Matching a wanted density of states near the Fermi level within crystals of space group Fd-3m

This section looks for a density of states near the Fermi level of 0.81 states/eV per atom, within 0.05 states/eV per atom, among 10 crystals of space group Fd-3m. We compute the density of states near the Fermi level of each candidate separately, with r2SCAN in the unnamed code. For all candidates, the mean atomic mass is known in advance. It is given below.

| candidate | mean atomic mass (u) |
|---|---|
| TaW | 182.4 |
| AlIn | 70.9 |
| Rh | 102.9 |
| MgAl | 25.6 |
| InCd | 113.6 |
| VW | 117.4 |
| LiAl | 17.0 |
| Ni | 58.7 |
| Ir | 192.2 |
| LiZn | 36.2 |

Earlier results for crystals of space group Fd-3m show that those with a higher mean atomic mass mostly have a higher density of states near the Fermi level. This guides the choice of candidate.

InCd is calculated first. It gives 0.39 states/eV per atom. This lies below the target. We therefore try TaW, whose mean atomic mass is higher, at 182.4 u. Its result is 0.71 states/eV per atom. Since the result is too low, Ir comes next. Its mean atomic mass of 192.2 u is higher. The calculation gives 1.62 states/eV per atom. The search ended without a match. The results so far and the search rule place the wanted crystal at a mean atomic mass between 182.4 u and 192.2 u. No untried candidate falls in that range. The closest result was that of TaW, at 0.71 states/eV per atom.